## Tuning the mean nearest-neighbour distance of AlGa6As5P2 (R3m) by strain along [0001] under uniaxial stress

This exercise finds the strain along [0001] under uniaxial stress giving AlGa6As5P2 (R3m) a mean nearest-neighbour distance of 2.4231 Å, within 0.0010 Å. All runs are r2SCAN calculations in VASP 6.6.1. Only the settings -2, -1, 0, +1 and +2 % are available for runs.

A first run at +1 % returns 2.4176 Å. It is known that stretching a crystal usually moves its atoms apart. The value so far is too low, so the next run uses +2 %, with a result of 2.4233 Å.

This falls within the tolerance. The search is complete after two runs. The exact value 2.4231 Å would lie at about +1.96 %, interpolating between the runs.